Among 10 crystals of space group Fm-3m that contain fluorine, we look for a minimum direct gap of 4.40 eV, allowing 0.10 eV. Candidates are calculated one after another with PBEsol in the unnamed code. We start from the formation energy of the candidates, as found in earlier calculations.

```
candidate  formation energy (eV/atom)
K2NaAlF6                       -3.201
Cs2SnF6                        -2.774
Cs2GeF6                        -2.811
SiF3                           -2.609
Cs2SiF6                        -3.215
CaZrF6                         -3.846
Cs2ZrF6                        -3.411
CaTiF6                         -3.661
SrGeF6                         -3.082
PbF3                           -2.091
```

In earlier results for crystals of space group Fm-3m that contain fluorine, candidates with a higher formation energy were mostly those with a smaller minimum direct gap. This informs which one we try next.

The first candidate is Cs2ZrF6, with a minimum direct gap of 7.25 eV. To bring the value down, the search moves to a higher formation energy and takes SiF3 (-2.609 eV/atom), which gives 4.41 eV. That matches the target of 4.40 eV, so this is the crystal sought.